# Finding the biaxial strain in the (001) plane that gives MgZnO2 (P4/mmm) the electronic permittivity I want

The question is at which biaxial strain in the (001) plane the electronic permittivity of MgZnO2 (P4/mmm) reaches 4.23, within 0.01, and PBEsol calculations in VASP 6.6.1 are used to find it. We can run the calculation at -3, -1.5, 0, +1.5 and +3 % and at no other setting.

A first calculation at 0 % comes out at 4.28. The value is above the target. With only one run there is no way to know which direction helps, so a second calculation at -3 % follows and yields 4.17. From a straight line through the last two runs, the target should be met at around -1.4 %. The closest setting is -1.5 %, and it gives 4.22. That falls within the tolerance, so no further runs are needed.